# Finding a crystal with a target Debye temperature among crystals with the spinel structure

Among 8 crystals with the spinel structure, which has a Debye temperature of 232.9 K, within 4.0 K? To find out, we calculated the Debye temperature of one candidate at a time with PET-OMAD-S in UPET 0.3.1. For each candidate, the mean nearest-neighbour distance is already known from earlier calculations, as listed below.

| candidate | mean nearest-neighbour distance (Å) |
|---|---|
| ZnAl2Se4 | 2.4749 |
| HgAl2Se4 | 2.5728 |
| Li2MoO4 | 1.8746 |
| Lu2ZnS4 | 2.4284 |
| Y2ZnSe4 | 2.5765 |
| Y2MgSe4 | 2.6592 |
| Rb2MoO4 | 2.0833 |
| Al2CdSe4 | 2.5704 |

In earlier results for crystals with the spinel structure, the mean nearest-neighbour distance and the Debye temperature mostly move in opposite directions, so that a larger mean nearest-neighbour distance goes with a lower Debye temperature. We use this to pick candidates.

We started with Lu2ZnS4, which gives 248.2 K.

This is above the target, so we turned to ZnAl2Se4, whose mean nearest-neighbour distance of 2.4749 Å is larger. Its result is 327.9 K.

With ZnAl2Se4, the result went the wrong way, which means the mean nearest-neighbour distance is not all that counts. We nevertheless continue the search. Since the result is too high, we moved to a larger mean nearest-neighbour distance and calculated Y2ZnSe4 (2.5765 Å), obtaining 234.3 K.

This crystal is the one we were looking for, and the search ends here.